We search 14 crystals that contain phosphorus for a minimum direct gap of 2.31 eV, allowing 0.06 eV. The candidates are calculated one after another with HSE06, using the unnamed plane-wave code. For each candidate the mean nearest-neighbour distance is already known from earlier calculations:

| candidate | structure | mean nearest-neighbour distance (Å) |
|---|---|---|
| Al2Ga3SbP4 | R3m | 2.39 |
| Al3CuP2S2 | P-4m2 | 2.32 |
| Zn2SiSnP4 | I-4 | 2.33 |
| Ga3CuP2Te2 | P-4m2 | 2.46 |
| Sr2ZnAsP | Cmc2_1 | 2.73 |
| BP | wurtzite | 1.95 |
| Ga3As2P | I-4m2 | 2.42 |
| Al3CuP2Te2 | P-4m2 | 2.46 |
| InP | zinc blende | 2.56 |
| Al2B4Sb2As3P | Cm | 2.17 |
| GePbP2 | I-42d | 2.48 |
| Ga2CuPS2 | I-4m2 | 2.33 |
| Al3CuP2Se2 | P-4m2 | 2.39 |
| Al5Sb3P2 | R3m | 2.49 |

Among crystals that contain phosphorus, a larger mean nearest-neighbour distance mostly goes with a smaller minimum direct gap, according to earlier results. We use this to choose the next candidate.

Our first choice is BP, and its minimum direct gap is 3.62 eV. Since the value is too high, we choose Al3CuP2S2, whose mean nearest-neighbour distance is larger, at 2.32 Å. Its result is 2.27 eV. No further crystals need to be checked, since this one is within the tolerance of the target.